Our task is to find the strain along [010] under uniaxial stress at which Zr3Hf3N4O6 (Cm) has a volume per atom of 14.30 Å³, within 0.01 Å³. Calculations with PBE, run in CP2K 2026.2, will answer it. Only the settings 0, +1, +2 and +3 % are open to calculation, and no values in between can be tried.

At 0 %, the starting point, the result is 14.25 Å³.

So far the value is too low. Physics gives a clear hint here: stretching a crystal usually gives it more volume. Following that hint, we move to +2 % and obtain 14.36 Å³.

By a straight-line estimate from the two latest runs, we need about +0.9 %. The closest setting is +1 %, which gives 14.30 Å³.

This result lies within the tolerance, which completes the search.

The following table summarizes each run described so far, keeping the order in which they were made.

```
strain (%)  volume per atom (Å³)
0                          14.25
2                          14.36
1                          14.30
```